For ZrCo3B2 (P6/mmm), the strain along [11-20] under uniaxial stress required for a volume per atom of 10.102 Å³ within 0.007 Å³ is located by successive PET-OMAD-S runs in UPET. Calculations are available only at the following settings: -1, 0, +1 and +2 %.

The first run, at 0 %, gives 10.013 Å³. The result so far is too low. Given that stretching a crystal usually gives it more volume, +1 % is chosen next and yields 10.060 Å³.

A straight line through the last two runs reaches the target at about +1.9 %. The nearest available setting, +2 %, gives 10.106 Å³. The target of 10.102 Å³ is thus reached within tolerance after three runs.